We want the pressure at which Rb2Sn2I3Cl3 (Pmmm) has a volume per atom of 36.68 Å³, within 0.20 Å³. To find it, runs are made with PBEsol in SIESTA 5.4.2. A run may be requested at 0, 0.5, 1 and 2 GPa, but not at any other setting.

At 0 GPa, the starting point, the result is 39.89 Å³.

So far the result is too high. Given that pressure lowers the volume per atom, the setting on the side indicated is 1 GPa, and it yields 38.27 Å³.

Drawing a straight line through the last two results, we expect the target at about 1.98 GPa. The nearest setting we can use is 2 GPa. It gives 36.80 Å³.

This is within the tolerance of the target, and the search is complete.